A search of films with (11-20) faces by surface energy

There are 9 films with (11-20) faces to choose from. The target is a surface energy of 0.853 J/m², with a tolerance of 0.100 J/m². The candidates are calculated one after another with r2SCAN in VASP. For each candidate, the mean nearest-neighbour distance is already known from earlier work. The table shows these values.

```
candidate,crystal structure,film,mean nearest-neighbour distance (Å)
AlGeP(11-20),P3m1,5.9 Å,2.3486
ScTaN2(11-20),P6_3/mmc,7.6 Å,2.0965
HfBe2(11-20),P6/mmm,9.4 Å,2.3209
MgHgTe2(11-20),R3m,9.2 Å,2.7623
InBiTe2(11-20),R-3m,9.0 Å,3.0150
Al5As3P2(11-20),R3m,7.9 Å,2.3780
SrZrO2(11-20),R3m,5.5 Å,2.0791
NiTeSe(11-20),P3m1,9.3 Å,2.3707
Cd2TeS(11-20),R3m,4.4 Å,2.5494
```

Among films with (11-20) faces, a larger mean nearest-neighbour distance mostly goes with a lower surface energy. This is known from earlier results. It helps us choose the next candidate. I started with AlGeP(11-20). The calculation gives 1.117 J/m². This is too high. The next choice is Al5As3P2(11-20), which has a larger mean nearest-neighbour distance of 2.3780 Å. Its result is 0.903 J/m². The result lies within the tolerance. This crystal is the answer, found after two runs.